**Finding the biaxial strain in the (100) plane that gives ZnCdSi2As4 (I-4) its target mean nearest-neighbour distance**

We want the biaxial strain in the (100) plane at which the mean nearest-neighbour distance of ZnCdSi2As4 (I-4) comes to 2.415 Å, give or take 0.002 Å. Calculations with PBE0 in the unnamed code should tell us. The choice is restricted to the settings we can actually run, which are -1, 0, +1 and +2 %.

First up is 0 %, giving 2.410 Å. So far the result is too low. We know that stretching a crystal usually moves its atoms apart, so that points to +2 % as the next setting. It gives 2.426 Å. A linear estimate from the last two points puts the target near +0.6 %, so we run the closest setting, +1 %, and get 2.418 Å. This one does not converge on a setting. The target, 2.415 Å, lies between what 0 % and +1 % give, and both are outside the tolerance. +1 % comes closest with 2.418 Å. Linear interpolation suggests about +0.6 % would hit it.